# Finding a crystal with a target transverse speed of sound among crystals that contain nitrogen

This search runs through 10 crystals that contain nitrogen, one PET-OMat-S calculation in UPET at a time, until a transverse speed of sound of 6.58 km/s, within 0.10 km/s, turns up. The following table gives the known mean atomic mass of each candidate.

| candidate | structure | mean atomic mass (u) |
|---|---|---|
| ZrSi5N8 | R-3m | 24.6 |
| VMo3N4 | P-3m1 | 49.4 |
| B2PN | R3m | 16.7 |
| Zr7HfC3N5 | Cm | 57.7 |
| HfTiCrN3 | I4mm | 53.4 |
| Mg2Mn6CN | P4/mmm | 40.4 |
| Sc3AlInN5 | C2/c | 34.7 |
| Nb4CN3 | Pm-3m | 53.2 |
| ZnGeN2 | I-42d | 41.5 |
| AlGaPN | Pmm2 | 35.4 |

Earlier data on crystals that contain nitrogen suggest that the mean atomic mass and the transverse speed of sound move apart: a higher mean atomic mass mostly comes with a lower transverse speed of sound. The choice of candidates follows this.

ZnGeN2 goes first, with a transverse speed of sound of 4.02 km/s. The result falls short. The next candidate, ZrSi5N8, has a lower mean atomic mass of 24.6 u and yields 6.53 km/s. This crystal fits the target, and the search finishes after two runs.